MACE-MPA-0+D3(BJ) calculations in MACE 0.3.16 are used to find the biaxial strain in the (001) plane at which the density of SrTiGeO5 (P2_1/c) equals 4.772 g/cm³ to within 0.010 g/cm³. Runs are available at -2.4, -1.2, 0, +1.2 and +2.4 % and at no other settings.

At 0 %, the starting point, the calculation yields 4.628 g/cm³. The value obtained so far is too low. Since stretching a crystal usually lowers its density, the next run uses −2.4 %, which gives 4.774 g/cm³. That is within the tolerance, and the search stops here, after two runs in total.